**Reaching a target density of states near the Fermi level for PtRu (WC type) by adjusting the thickness of a film with (11-20) faces**

Our task concerns PtRu (WC type). We look for the thickness of a film with (11-20) faces at which its density of states near the Fermi level is 1.725 states/eV per atom, within 0.020 states/eV per atom. The calculations use LDA and run in GPAW 26.7.0. The structures used here were not relaxed with the same method. They were relaxed beforehand with r2SCAN. Keep in mind that only a few settings are available. They are 4.1, 5.5, 6.9 and 8.2 Å.

Our starting point is 4.1 Å. There the calculation gives 1.823 states/eV per atom. The first run sat at one end of the range of settings, and its result came out too high. That leaves settings on one side only. The next run, at 6.9 Å, gives 1.550 states/eV per atom. Runs at 4.1 Å and 6.9 Å enclose the target. The next setting, 5.5 Å, sits between them. It yields 1.711 states/eV per atom. The result is close enough to the target of 1.725 states/eV per atom. We can stop the search now.